This brief records a search among 11 crystals of two elements for a formation energy of -1.6043 eV/atom (tolerance 0.0900 eV/atom). Each candidate is calculated in turn with SIESTA 5.4.2 at the vdW-DF level.

The mean nearest-neighbour distance of each candidate is known from earlier calculations and is listed below.

| candidate | structure | mean nearest-neighbour distance (Å) |
|---|---|---|
| ScN | rock salt | 2.28 |
| NbSi2 | Cmcm | 2.56 |
| CaF2 | Pmc2_1 | 2.30 |
| IrO2 | rutile | 1.99 |
| ScTa5 | P-62m | 2.96 |
| TaCo | CsCl type | 2.69 |
| ZnO | rock salt | 2.19 |
| LaMg3 | Fm-3m | 3.28 |
| ScHf5 | P-62m | 3.15 |
| SiGe | wurtzite | 2.47 |
| ZnO | zinc blende | 2.03 |

For crystals of two elements, previous results indicate that the formation energy is mostly higher where the mean nearest-neighbour distance is larger. The choice of candidates is guided accordingly. The search starts with TaCo, and the result is -0.1149 eV/atom. The value lies above the target. Moving to a smaller mean nearest-neighbour distance, the next choice is ZnO (rock salt) (mean nearest-neighbour distance: 2.19 Å), with the result -1.5830 eV/atom. This candidate satisfies the target within the tolerance, which completes the search after two runs.